To identify which of 11 crystals that contain magnesium has a mean nearest-neighbour distance of 2.861 Å, within 0.030 Å, candidates are calculated singly with PBEsol in VASP 6.6.1. For every candidate, the mean atomic mass is known in advance, as listed here.

\begin{tabular}{lrr}
\hline
candidate & structure & mean atomic mass (u) \\
\hline
MgAu2 & cubic Laves & 139.4 \\
MgZn5Te3Se3 & P3m1 & 80.9 \\
MgCdO2 & R-3m & 42.2 \\
MgPbN2 & R-3m & 64.9 \\
MgHg2S3 & Pmn2\_1 & 86.9 \\
Mg3Zn2CdSe3S3 & P31m & 54.1 \\
Mg8Se5S3 & I4/mmm & 42.8 \\
Mg3ZnSi4As8 & P1 & 53.1 \\
MgHfCdGeO6 & R3 & 48.4 \\
MgSiS3 & R-3 & 29.7 \\
MgZnC2N4 & P2/m & 21.2 \\
\hline
\end{tabular}

The choice of candidates follows a trend seen in earlier results for crystals that contain magnesium, where a higher mean atomic mass mostly goes with a larger mean nearest-neighbour distance.

For MgZnC2N4, the first candidate, the mean nearest-neighbour distance comes out as 1.468 Å.

This is below the target, so the next candidate has a higher mean atomic mass: MgAu2, with a mean atomic mass of 139.4 u. It gives 2.870 Å.

This lies inside the tolerance, which identifies this crystal as the one sought.